### Finding the pressure that gives PtS (P4_2/mmc) the wanted lattice parameter c

The task is to find out at which pressure the lattice parameter c of PtS (P4_2/mmc) equals 6.136 Å, within 0.001 Å, using calculations with PBEsol in CP2K 2026.2. One practical point before we go on: calculations can be done only at 0, 2.5, 5, 7.5 and 10 GPa.

We start at 0 GPa and get 6.133 Å.
Here is what we know so far: the first run used the end of the range, and its value is too low. The remaining settings all lie on one side of it. Trying 2.5 GPa next, we get 6.136 Å.
This result is within the tolerance, and we are done after two runs.